# Which of the crystals that contain silver has the wanted effective electron mass

Among 10 crystals that contain silver, I look for one with an effective electron mass of 0.216 mₑ, within 0.020 mₑ, calculating one candidate at a time with PBEsol in GPAW 26.7.0. Earlier calculations give the band gap for each candidate, listed below.

```
candidate       structure  band gap (eV)
Mg3Ag2Te4           P-43m          0.808
Ag5IBrCl3            Imm2          0.518
LiAl2AgTe4            I-4          1.778
CsKAgBiI4Br2        I-4m2          0.702
LaYAg2W4O16            C2          2.752
Cs3RbAg2Bi2F12      P-4m2          2.457
CdAg2SiS4           I-42m          0.923
BaAgTeF            P4/nmm          1.531
AgSbO2               C2/m          1.644
Ag2SnCl6            Fm-3m          1.388
```

Among crystals that contain silver, a larger band gap mostly goes with a larger effective electron mass, according to earlier results. That guides which candidate I try. My first calculation is for LaYAg2W4O16 and gives 1.291 mₑ. That is too high, so I take a crystal with a smaller band gap next: CsKAgBiI4Br2, whose band gap is 0.702 eV. It gives 0.225 mₑ. This lies within the tolerance, so the search ends with this crystal after two runs.